This entry finds the biaxial strain in the (001) plane at which the density of BAs (zinc blende) reaches 5.29 g/cm³, within 0.01 g/cm³. Calculations with PET-OMat-S in UPET 0.3.1 supply each value. Runs are possible at -2.4, -1.6, -0.8 and 0 % only.

A first run at 0 % returns 5.09 g/cm³. So far the result is too low, and stretching a crystal usually lowers its density. The next run therefore uses -1.6 % and yields 5.22 g/cm³. The last two runs, joined by a straight line, point to about -2.46 %. The search takes -2.4 %, the nearest available, and obtains 5.29 g/cm³. The value falls within the tolerance of the target, which ends the search.